Target density across crystals of space group P6_3/mmc

This search looks for a density of 19.608 g/cm³, within 0.600 g/cm³, among 10 crystals of space group P6_3/mmc, calculating one candidate at a time with PBE in the unnamed plane-wave code.

Known mean atomic masses of the candidates:

| candidate | mean atomic mass (u) |
|---|---|
| Li3GaC | 20.5 |
| ScHf2 | 134.0 |
| AuRe2 | 189.8 |
| BaBr3 | 94.3 |
| RbMgH2 | 27.9 |
| Os2O | 132.2 |
| MoTe2 | 117.0 |
| Ta3Ga | 153.1 |
| LiSnH3 | 25.7 |
| Ag2Rh | 106.2 |

Earlier results for crystals of space group P6_3/mmc show that a higher mean atomic mass mostly goes with a higher density. This guides the choice. Candidate one is ScHf2, at 9.652 g/cm³. Too low, so the search moves to a higher mean atomic mass and takes AuRe2 (189.8 u), which yields 19.918 g/cm³. This crystal fits the target, and no further candidates are needed.